### Crystals of two elements: search for a prescribed mean nearest-neighbour distance

This section describes a search among 11 crystals of two elements for one whose mean nearest-neighbour distance equals 2.3872 Å, within 0.0400 Å. Each candidate is calculated individually with rev-vdW-DF2 in CP2K 2026.2. The following table lists the candidates and their known mean atomic mass.

```
candidate	mean atomic mass (u)
AlRh (NiAs type)	64.9
WO2 (R3m)	71.9
AsI3 (P-31m)	113.9
PtAs2 (CdI2 type)	115.0
CeO2 (fluorite)	57.4
LuIn3 (Cu3Au type)	129.9
CaS (rock salt)	36.1
LuZn (CsCl type)	120.2
BaO (P6_3/mmc)	76.7
TiO2 (I4_1/amd)	26.6
CoGe (P2_13)	65.8
```

Previous calculations on crystals of two elements show a tendency for the mean nearest-neighbour distance to be larger when the mean atomic mass is higher. This tendency informs the choice of the next candidate.

PtAs2 is taken as the first candidate. The calculated mean nearest-neighbour distance is 2.5564 Å. Since the result exceeds the target, the next candidate should have a lower mean atomic mass. AsI3, at 113.9 u, is selected and yields 2.8996 Å. Contrary to expectation, the result for AsI3 is further from the target. The mean atomic mass alone does not account for the behaviour, and the search continues. As the result is too high, a candidate with a lower mean atomic mass is taken next. For CoGe (65.8 u), the calculation gives 2.3766 Å. With this result the search is complete after three runs. The crystal matches 2.3872 Å within the tolerance.